On the choice of thickness of a film with (10-10) faces that gives AlN (wurtzite) a desired electron affinity

Calculations with HSE06@PBE in GPAW are used to determine the thickness of a film with (10-10) faces at which AlN (wurtzite) attains an electron affinity of 2.77 eV, to within 0.01 eV. Before these calculations were made, the structures had been relaxed with a different method, PBE. Only the settings 8.1, 10.8, 13.5 and 16.3 Å are open to calculation, which means that the value in question has to be located within this fixed set.

At 10.8 Å, the starting point, the result is 2.68 eV. This is too low, and since a single run does not show which way to go, a second run is made at 8.1 Å. It gives 2.77 eV. That is close enough to 2.77 eV, so no further run is needed.